To find the biaxial strain in the (10-10) plane at which Zr2Hf2N3 (R3m) had a volume per atom of 13.214 Å³, within 0.020 Å³, a series of PET-OMAD-S calculations was run in UPET. Only the settings -2.25, -1.5, -0.75 and 0 % were available for the runs.

At -2.25 %, the first run gave 12.839 Å³. The result up to this point had been too low. As stretching a crystal usually gives it more volume, -0.75 % lay on the side that should correct this, and it gave 13.101 Å³. A straight line through the last two runs reached the target at about -0.10 %. The nearest available setting was 0 %, which gave 13.227 Å³. Since this fell within the tolerance, the search stopped after three runs.